We sought the share of Sb replaced by As at which the volume per atom of AlIn2BSb4 (Pmm2) reaches 26.982 Å³ within 0.100 Å³, using LDA calculations in GPAW. Calculations are available only at the following settings: 0, 12.5, 62.5, 87.5 and 100 %.

The first setting, 12.5 %, gives a value of 26.691 Å³.

This is too low, and since the direction of change is not yet known, a second run was made at 0 %. It gives 27.410 Å³.

Between the neighbouring settings 0 % and 12.5 %, the computed values enclose the target of 26.982 Å³, yet both lie outside the tolerance. The best available result is therefore that of 12.5 %, 26.691 Å³. On linear interpolation, the target would be reached at approximately 7 %.